### Ti5Sn3 (P6_3/mcm): the biaxial strain in the (0001) plane for a given strain normal to the plane

Wanted is the biaxial strain in the (0001) plane at which the strain normal to the plane of Ti5Sn3 (P6_3/mcm) comes to -0.475 %, give or take 0.100 %. The answer comes from calculations with PBE in VASP. Runs are possible only at -2.4, -1.2, +1.2 and +2.4 %.

The first run is at -2.4 % and gives 1.128 %.

So far the value is too high. It is known that a crystal that is stretched in a plane usually gets thinner across it. This points to +1.2 % as the next setting. The result is -0.511 %.

This matches the target of -0.475 % within the tolerance. The search stops here.

An exact value of -0.475 % would lie at about +1.12 %, by interpolation between the runs.